Objective: find the pressure at which the lattice parameter b of RuO4 (C2/c) reaches 4.14 Å, within 0.02 Å. Method: r2SCAN+D3(BJ) calculations in VASP. The accessible settings are limited to 0, 2, 4, 6 and 8 GPa.

The search starts at 0 GPa, which gives 4.31 Å. Pressure usually shortens the lattice parameters. With the value too high, this points to 4 GPa as the next setting. Result: 4.09 Å. Results at 0 GPa and 4 GPa bracket the target. The next run is at 2 GPa, which lies between them, and gives 4.17 Å. The results for the adjacent settings 2 GPa and 4 GPa enclose 4.14 Å, yet each lies outside the tolerance. The closest result belongs to 2 GPa and amounts to 4.17 Å. Joining the two results by a straight line gives an estimate of about 2.8 GPa for the target.